Here I looked for the pressure that gives ZnGeN2 (R3m) a lattice parameter c of 15.49 Å, allowing a deviation of 0.02 Å. All runs used PBEsol in VASP. Keep in mind that we can only run the calculations at 0, 5, 10 and 15 GPa, so the answer has to be one of those settings.

A first run at 0 GPa gives 15.76 Å. The current result is too high, and pressure usually shortens the lattice parameters. Putting those two together, the next setting to try was 10 GPa. It gave 15.48 Å. This result is within the tolerance, which ends the search. By interpolation between the runs, the setting for exactly 15.49 Å is about 9.64 GPa.